The aim of this search is to find the share of Sn replaced by Si at which the volume per atom of Ge11Sn5 (Pm) reaches 24.176 Å³, within 0.200 Å³. Each setting is checked by a calculation with PBEsol in VASP 6.6.1. The available settings are 0, 40, 60, 80 and 100 %, and runs at any other setting are not possible.

The search begins at 100 %, where the calculation gives 21.779 Å³.
With the starting setting at the edge of what is available and its result below the target, the search can only proceed in one direction. It moves to 80 %, where the calculation returns 22.653 Å³.
Following a straight line through the previous two runs, the target should lie near 45 %. The nearest setting that can be used is 40 %, and it yields 24.510 Å³.
With the target enclosed by the runs at 40 % and 80 %, a setting in between, 60 %, is chosen next. It gives 23.606 Å³.
No available setting meets the tolerance. The target of 24.176 Å³ lies between the results of the neighbouring settings 40 % and 60 %, but both miss it by too much. Of the two, 40 % comes closest with 24.510 Å³, and linear interpolation places the target at roughly 47 %.

The table below lists every run described above, in the order in which it was made.

| share replaced (%) | volume per atom (Å³) |
|---|---|
| 100 | 21.779 |
| 80 | 22.653 |
| 40 | 24.510 |
| 60 | 23.606 |